The question is at what share of Mo replaced by W the mean nearest-neighbour distance of MoTeSe (R3m) reaches 2.601 Å, to within 0.001 Å. It is answered by calculations with PET-OMat-S+D3(BJ) in UPET. Runs can only be done at 0, 33.3, 66.7 and 100 %. Nothing in between is available.

The first run, at 33.3 %, gives 2.595 Å. The result falls short of the target, but one run alone says nothing about the direction, so 100 % is tried next and gives 2.604 Å. By a linear estimate the target sits at about 78 %, so the next run is at the nearest available setting, 66.7 %. Result: 2.599 Å. Neither 66.7 % nor 100 % is close enough, although 2.601 Å lies between their results and no setting exists in between. The nearer of the two is 66.7 %, at 2.599 Å. A linear estimate gives roughly 80 % for the target.

Summary of the runs, in chronological order:

| share replaced (%) | mean nearest-neighbour distance (Å) |
|---|---|
| 33.3 | 2.595 |
| 100 | 2.604 |
| 66.7 | 2.599 |